Calculations with MACE-MPA-0, run in MACE 0.3.16, were set up to find the biaxial strain in the (0001) plane at which the mean nearest-neighbour distance of TaNb2CN2 (P3m1) reached 2.2416 Å, give or take 0.0006 Å. Only a fixed set of settings was available for the simulations: 0, +0.5, +1 and +1.5 %.

A first calculation at 0 % yielded 2.2376 Å. With the current value too low, the search drew on a basic fact: stretching a crystal usually moves its atoms apart. Following it, the next run was made at +0.5 % and gave 2.2412 Å. That was close enough to 2.2416 Å, and the search ended after two runs.